The question here is at which pressure the density of Ni6Ge2P (P-62m) reaches 8.751 g/cm³, within 0.010 g/cm³. I answered it with PET-MAD-S 1.6 calculations in UPET 0.3.1. Only a fixed set of settings could be run, namely 0, 2, 4 and 6 GPa.

The first run, at 0 GPa, gave 8.461 g/cm³.

The last result was too low, and because pressure raises the density, the following run used 2 GPa. It returned 8.559 g/cm³.

From a straight line through the previous two runs, I estimated about 5.9 GPa. The nearest setting available was 6 GPa, where the value came out as 8.745 g/cm³.

The result meets the target of 8.751 g/cm³ within the tolerance, which ended the search after three runs.